**Control of the band gap of AlInS3 (Cm) by the strain along [010] under uniaxial stress**

The band gap of AlInS3 (Cm) should reach 0.807 eV, within 0.010 eV. The strain along [010] under uniaxial stress needed for this is found from LDA calculations in ABINIT. Before these calculations, the structures had been relaxed with PBE+D3(BJ). Calculations are available only at the following settings: -3, -2, -1 and 0 %.

The first run, at 0 %, gives 0.968 eV.

A value that is too high at an extreme setting leaves one direction open. The search moves to -2 %, which gives 0.813 eV. With this value inside the tolerance, the search is complete after two runs.